For ZrHfO4 (P-4m2), the minimum direct gap depends on biaxial strain in the (001) plane. Which value gives 4.94 eV, within 0.03 eV? r2SCAN calculations in VASP 6.6.1 decide. For this search, the available settings are -1.2, 0, +1.2 and +2.4 %. Values in between cannot be calculated.

The search begins at −1.2 %, with a result of 5.01 eV. At the end of the range, the first run gave a value that is too high. That leaves settings on one side only. Next is +1.2 %, which gives 4.70 eV. One side of the target is at −1.2 %, the other at +1.2 %. The run at 0 %, between them, gives 4.92 eV. That is close enough to 4.94 eV. The search stops after three runs.